Using MACE-MPA-0 in MACE, we look for the pressure at which the volume per atom of YSc3InN5 (Imm2) equals 11.86 Å³ to within 0.04 Å³. Keep in mind that calculations are available only at 0, 5, 10 and 15 GPa, so the answer has to be one of these settings.

The first run, at 0 GPa, gives 12.46 Å³.

So far the result is too high. Recall that pressure lowers the volume per atom. Following that, we try 10 GPa next and obtain 11.84 Å³.

This meets the target of 11.86 Å³ within the tolerance, so no further runs are needed.

For the record, interpolation between the runs places exactly 11.86 Å³ near 9.68 GPa.